This search sought the strain along [0001] under uniaxial stress giving HfMoN2 (P-6) a density of 10.62 g/cm³, within 0.01 g/cm³. All runs used PBE with Quantum ESPRESSO. Runs were possible only at 0, +1, +2 and +3 %.

Run 1 was made at +2 % and gave 10.55 g/cm³. The value so far was too low. Since stretching a crystal usually lowers its density, the next run used 0 %, which gave 10.68 g/cm³. From a straight line through the last two points, the target lay at about +0.9 %. A run at the nearest available setting, +1 %, returned 10.62 g/cm³. This was within the tolerance, and the search for 10.62 g/cm³ ended after three runs.